# A wanted minimum optical phonon frequency for ZrPtSe2S2 (single layer): finding the right biaxial strain in its plane

For ZrPtSe2S2 (single layer), a minimum optical phonon frequency of 72.96 cm⁻¹ is wanted, with a tolerance of 0.50 cm⁻¹. The biaxial strain in its plane is changed from run to run, and the minimum optical phonon frequency is calculated each time with r2SCAN in VASP. Runs are restricted to a fixed set of settings, namely -0.75, 0, +0.75 and +1.5 %.

A value of 69.07 cm⁻¹ is found in the first run, which is made at 0 %. Since the value is too low and the right direction is not yet known, a second run is made at +1.5 %. This gives 61.84 cm⁻¹. If a straight line is drawn through the last two results, the target is reached at about -0.81 %. The run is made at the nearest available setting, -0.75 %, and gives 72.63 cm⁻¹. The required accuracy has been reached, and the search is finished with three runs.

The table below summarises the runs described above, listed in the order in which they were performed.

```json
[
  {"strain (%)": 0, "min. optical phonon at Γ (cm⁻¹)": 69.07},
  {"strain (%)": 1.5, "min. optical phonon at Γ (cm⁻¹)": 61.84},
  {"strain (%)": -0.75, "min. optical phonon at Γ (cm⁻¹)": 72.63}
]
```